**Minimum direct gap of Al2O3 (R-3c) as a function of strain along [0001] under uniaxial stress**

Sought here is the strain along [0001] under uniaxial stress at which Al2O3 (R-3c) attains a minimum direct gap of 6.10 eV, within 0.01 eV, as calculated with PW91 in PySCF. With PBEsol, the crystal structures had been relaxed prior to the calculations reported here. Calculations can only be run at -3, -2, -1 and 0 %.

A first run at 0 % results in 6.13 eV.

A value that is too high, from a first run at an extreme setting, leaves settings on one side only. Next in line was -2 %, which gave 6.07 eV.

From a linear estimate through the last two runs, the target lies at about -1.0 %. The closest setting, -1 %, gives 6.10 eV.

That is close enough to 6.10 eV, so the search stops after three runs.